Sought is a crystal among 10 crystals that contain gallium whose formation energy is -0.916 eV/atom (within 0.090 eV/atom). Candidates are calculated one after the other with PBE, using VASP 6.6.1.

For reference, volume per atom is listed below for all candidates, taken from calculations made earlier.

```
candidate    structure  volume per atom (Å³)
PrGa3Fe         P4/mmm                  18.6
Ga2Tl2Te3Se       Cmcm                  31.3
Ga3InSb4         P-43m                  31.6
Al3GaSb3As         R3m                  28.5
Ga5InAs3P3        P3m1                  23.2
La2AlGaO6          R-3                  11.7
AlGaAg2Se4         I-4                  25.5
TbGaNiSi      I4_1/amd                  17.3
Ga3BiN2          I-4m2                  17.6
RbGaSiO4          P6_3                  16.1
```

Previous calculations on crystals that contain gallium mostly show a higher formation energy for those with a larger volume per atom. The search was guided accordingly.

For Ga3BiN2, the first candidate, a formation energy of -0.054 eV/atom is calculated. Too high a value is found, so the search moves to a smaller volume per atom. For La2AlGaO6, with 11.7 Å³, -2.993 eV/atom is obtained. Following a straight line through the last two results, a volume per atom of about 15.9 Å³ should fit. RbGaSiO4, with 16.1 Å³, is the nearest remaining and gives -2.336 eV/atom. The value lies below the target, and a candidate with a larger volume per atom is taken: TbGaNiSi (17.3 Å³), which gives -0.712 eV/atom. Search outcome: no match. According to the guiding rule and the values computed so far, the wanted crystal should have a volume per atom in the range 16.1 Å³ to 17.3 Å³. No candidate left untested falls within this range. The closest value, -0.712 eV/atom, was given by TbGaNiSi.